# Films that contain oxygen: a search by ionisation energy

We search 9 films that contain oxygen for one with an ionisation energy of 4.425 eV, allowing 0.080 eV either way. Each candidate is calculated on its own, with PBE in the unnamed plane-wave code.

From earlier calculations we already know the mean nearest-neighbour distance of each candidate. Here they are:

```
candidate         crystal structure    film  mean nearest-neighbour distance (Å)
Zn3GeO4(11-20)                  R3m   5.1 Å                                1.899
AlInCu2O4(10-10)              P-3m1  10.8 Å                                1.901
TaVO5(010)                   P2_1/m   5.6 Å                                1.767
LaAgO2(11-20)              P6_3/mmc   5.8 Å                                2.106
GdScO3(100)                    Pnma   8.7 Å                                2.092
LaGaO3(11-20)                  R-3c   8.4 Å                                2.037
RbLuSO(11-20)                   R3m   5.5 Å                                2.433
CuScO2(11-20)              P6_3/mmc   4.9 Å                                1.888
Mg4Zn3O7(100)                  C2/m   9.5 Å                                2.044
```

For films that contain oxygen, a larger mean nearest-neighbour distance mostly goes with a lower ionisation energy, as earlier results show. That helps us decide which candidate to try.

We start with AlInCu2O4(10-10). Its ionisation energy comes out as 4.928 eV.

We are above the target, which points to a larger mean nearest-neighbour distance. The next candidate is Mg4Zn3O7(100), with a mean nearest-neighbour distance of 2.044 Å, and it gives 4.401 eV.

This crystal meets the target of 4.425 eV, so no more candidates need to be checked. In total the search took two runs.